The pressure at which the lattice parameter a of La2O3 (P-3m1) reaches 3.8805 Å, within 0.0020 Å, was sought by calculations at the PBEsol level with Quantum ESPRESSO 7.5. For this search, computations are limited to the settings 0, 2, 4, 6 and 8 GPa.

The search was started at 0 GPa. The result was 3.9098 Å. A value that is too high has been obtained up to this point. Since pressure usually shortens the lattice parameters, the setting 2 GPa is selected next, and the result is 3.8985 Å. According to a straight line through the last two runs, the target lies at about 5.2 GPa. The closest setting available, 6 GPa, gave 3.8803 Å. The target of 3.8805 Å is thus met within the tolerance, and the search is ended after three runs.